Setting the minimum direct gap of Al2O3 (C2/m) by thickness of a film with (100) faces

This memo tracks a search on Al2O3 (C2/m). The thickness of a film with (100) faces is varied until the minimum direct gap is 4.65 eV within 0.01 eV. All runs use LDA in CP2K. The run grid is fixed at 5.7, 11.4, 17 and 22.7 Å. Points between these settings cannot be run.

First run, at 22.7 Å: 4.70 eV. Run one was made at an extreme setting and came out too high. That leaves settings on one side only. 17 Å is next, with a result of 4.69 eV. The step was too small. Going further, to 11.4 Å, gives 4.65 eV. This falls within the tolerance, and the search is done.